Control of minimum optical phonon frequency in TiNbSi2 (Cmmm) by biaxial strain in the (001) plane

We seek the biaxial strain in the (001) plane for which the calculated minimum optical phonon frequency of TiNbSi2 (Cmmm) equals 69.19 cm⁻¹ within 0.60 cm⁻¹. All runs use PBEsol in VASP. Only the settings -2.4, -1.2, 0, +1.2 and +2.4 % can be computed.

The first run, at 0 %, gives 64.85 cm⁻¹. This is too low. One run does not show which direction to take, so a second run is made at +1.2 %, giving 67.60 cm⁻¹. A linear estimate gives about +1.9 %. The next run uses the nearest available setting, +2.4 %, and yields 69.01 cm⁻¹. This meets the target of 69.19 cm⁻¹ within the tolerance. The search is complete.